We look for the pressure that brings the lattice parameter a of Zn3GeO4 (Cm) to 5.572 Å, within 0.004 Å, calculating each setting with PBE+D3 in CP2K 2026.2. Only the settings 0, 2, 4, 6 and 8 GPa are available, so the search is limited to these values.

We start at 0 GPa and get 5.611 Å. Because pressure usually shortens the lattice parameters and the current value is too high, the next setting to try is 4 GPa. This yields 5.561 Å.

Between 0 GPa and 4 GPa the value crosses the target, so we place the next run at 2 GPa. The result is 5.582 Å. Between the neighbouring settings 2 GPa and 4 GPa lies the target of 5.572 Å, and neither result is within the tolerance. The nearest is 2 GPa, at 5.582 Å. Linear interpolation between the two results places the target at roughly 3.0 GPa.